Goal: find the biaxial strain in the (0001) plane at which Hf3Al3C5 (P6_3/mmc) has a strain normal to the plane of -0.528 % (±0.100 %). All runs used r2SCAN in VASP. Runs are only available at -2, -1, +1 and +2 %.

At +2 % the result is -0.946 %. So far the result is too low. Because a crystal that is stretched in a plane usually gets thinner across it, the setting moves to +1 %, which gives -0.472 %. -0.472 % at +1 % is close enough to -0.528 %. That took two runs. For exactly -0.528 %, interpolation gives about +1.12 %.